# Matching a target minimum direct gap within crystals that contain cadmium

10 crystals that contain cadmium are candidates. Target minimum direct gap: 2.456 eV, within 0.080 eV. Each is calculated in turn with PBE in VASP.

Mean atomic mass, already known, for each candidate:

| candidate | mean atomic mass (u) |
|---|---|
| CdSn4Se4S (Imm2) | 93.52 |
| CdSiGe2S5 (Cm) | 49.56 |
| MgCd3Te4 (P3m1) | 108.99 |
| CaCdF4 (Pmmn) | 38.08 |
| ZnCdTeSe (P3m1) | 96.09 |
| Cd2B2O5 (P-1) | 36.27 |
| Zn2CdSnTe2Se2 (Cmm2) | 96.88 |
| TiCdCu2Te4 (I-42m) | 99.72 |
| Cd2TeS (P-4m2) | 96.12 |
| CdHOF (P6_3mc) | 37.10 |

Among crystals that contain cadmium, a higher mean atomic mass has mostly gone with a smaller minimum direct gap in earlier results. The choice follows this. Cd2TeS first: 0.452 eV. The result is too low, so CdSiGe2S5 follows, its mean atomic mass lower at 49.56 u. Result 0.934 eV. That is too low, so the next candidate has a lower mean atomic mass: Cd2B2O5, with 36.27 u. It gives 2.465 eV. This is the crystal sought, found after three runs.